At which biaxial strain in the (001) plane does ZnCd2Te3 (I-4m2) attain a volume per atom of 34.291 Å³ within 0.040 Å³? I address this question with PW91 in SIESTA. For this question I was limited to -3, -2, -1 and 0 %.

I begin at 0 %, where I find 34.561 Å³.

At this point my result was too high. It is known that stretching a crystal usually gives it more volume, so the next setting I chose was -1 %, and it yielded 34.291 Å³. This matches the target of 34.291 Å³ within the tolerance, so I stopped the search after two runs.